Searching films that contain indium for a wanted ionisation energy

I looked for a crystal among 13 films that contain indium whose ionisation energy is 6.2 eV, allowing 0.1 eV either way, using PBEsol in VASP on one candidate at a time. The geometries come from an earlier relaxation with PBE. I list the band gap of each candidate here, as known from earlier calculations.

| candidate | crystal structure | film | band gap (eV) |
|---|---|---|---|
| Al2InN3(11-20) | – | 10 Å, In at the surface | 1.101 |
| Al2In3P5(11-20) | R3m | 6.1 Å | 0.703 |
| YSc2InN4(110) | – | 10 Å, In at the surface | 0.374 |
| AlInSbAs(11-20) | R3m | 6.5 Å | 0.208 |
| InAlSb2(11-20) | P3m1 | 6.8 Å | 0.513 |
| ScAl2InO6(001) | P2_1/c | 10.3 Å | 1.702 |
| InSb(11-20) | wurtzite | 4.7 Å | 1.377 |
| InAs(110) | zinc blende | 4.4 Å | 1.465 |
| In5Sb3P2(110) | – | 12 Å, P at the surface | 0.249 |
| AlInCdO4(11-20) | R3m | 8.4 Å | 1.104 |
| GaInAs2(11-20) | R3m | 8.4 Å | 0.899 |
| In3SbP2(100) | I-4m2 | 6.6 Å | 0.193 |
| InBP2(11-20) | R3m | 3.7 Å | 1.142 |

Earlier results for films that contain indium show that those with a larger band gap mostly have a higher ionisation energy. I use this to guide the choice.

My first calculation is for YSc2InN4(110). The result is 4.3 eV.

To bring the value up I go to a larger band gap: ScAl2InO6(001) at 1.702 eV gives 7.0 eV.

Drawing a straight line through the two most recent results, the target corresponds to a band gap of roughly 1.309 eV. Of the candidates left, InSb(11-20) (1.377 eV) is nearest, and its result is 5.0 eV.

The last two results define a straight line that reaches the target at a band gap of about 1.572 eV. Of the candidates not yet calculated, InAs(110) (1.465 eV) is closest, and its result is 5.1 eV.

The search did not reach 6.2 eV. Based on what I have computed and on the rule behind the search, the band gap should be somewhere between 1.465 eV and 1.702 eV. None of the untested candidates lies in that range. My closest result is 7.0 eV, which I obtained for ScAl2InO6(001).